Matching a wanted effective hole mass with one of the crystals that contain silicon

We look for an effective hole mass of 2.84 mₑ, within 0.10 mₑ, among 11 crystals that contain silicon, calculating one candidate at a time with PW91 in SIESTA 5.4.2. All structures had first been relaxed with a separate method, PBEsol. From earlier calculations we already know the band gap for each candidate:

| candidate | structure | band gap (eV) |
|---|---|---|
| SiGe2SnO8 | Imm2 | 1.564 |
| SiGe4SnN8 | R3m | 1.542 |
| SiSn2CO8 | P3m1 | 1.130 |
| Si4SnC5 | R3m | 1.043 |
| Na4Zn4SiSe2C | I4mm | 0.886 |
| ZrSiSn2O8 | P3m1 | 2.762 |
| Si7Ge5 | P3m1 | 0.375 |
| Si4GeC5 | R3m | 1.953 |
| Na2Zn2SiSe | P4mm | 0.363 |
| HfSiSn2O8 | P3m1 | 2.733 |
| TiSiSn2O8 | P3m1 | 2.886 |

Earlier results for crystals that contain silicon show that those with a larger band gap mostly have a larger effective hole mass. We use this to guide the choice. Candidate one is ZrSiSn2O8, and its effective hole mass is 3.02 mₑ. To come down, we choose HfSiSn2O8, whose band gap is smaller, at 2.733 eV. Its result is 2.88 mₑ. So this is the crystal we wanted, found after two runs.